# Biaxial strain in its plane and the ionisation energy of PtSnS4 (single layer)

The task is to find the biaxial strain in its plane at which the ionisation energy of PtSnS4 (single layer) reaches 6.091 eV, within 0.010 eV. PBE calculations in SIESTA provide the answer. The setup permits calculations at 0, +1.2, +2.4 and +3.6 % and at no other settings.

Starting at 0 %, the result is 5.989 eV. Because the first run sits at an end of the range and falls short, the search continues on the one remaining side. Setting +2.4 % follows and yields 6.128 eV.

A linear estimate from the last two results points to roughly +1.8 %, so the next run goes to +1.2 %, the closest available setting, and returns 6.061 eV. No setting meets the tolerance. The target of 6.091 eV lies between the results for the neighbouring settings +1.2 % and +2.4 %, but neither result comes close enough. The nearer one is +1.2 %, with 6.061 eV, and a straight line between the two results reaches the target at about +1.7 %.